Which of 11 crystals that contain molybdenum has an effective hole mass of 6.954 mₑ, within 0.080 mₑ? The effective hole mass was calculated with r2SCAN in VASP, one candidate at a time.

For reference, here is the band gap of every candidate, taken from previous calculations.

| candidate | band gap (eV) |
|---|---|
| BaWMoPbO8 (I-4) | 3.9 |
| Zn3MoN4 (Pmn2_1) | 2.5 |
| K3MoBr6 (Fm-3m) | 2.4 |
| MoSnPbO6 (P312) | 1.1 |
| InMoO4 (Cmmm) | 0.7 |
| Ta2MoO8 (Cmm2) | 1.6 |
| WMoPb2O8 (I-4) | 3.2 |
| Rb4MoS4 (P-43m) | 0.8 |
| HfCdMoO6 (P312) | 2.5 |
| Na4WMoO8 (F-43m) | 4.9 |
| Ba3SrMo4O16 (P1) | 4.4 |

Earlier results for crystals that contain molybdenum show that those with a larger band gap mostly have a larger effective hole mass. This guides the choice of the next candidate. The search begins with InMoO4, which gives 1.456 mₑ. The value falls short, which points to a crystal with a larger band gap. Next is Ba3SrMo4O16 (4.4 eV), giving 3.293 mₑ. Below the target, so the search turns to a larger band gap. For Na4WMoO8, with a band gap of 4.9 eV, the result is 6.932 mₑ. This crystal is the one we were looking for, so the search stops here.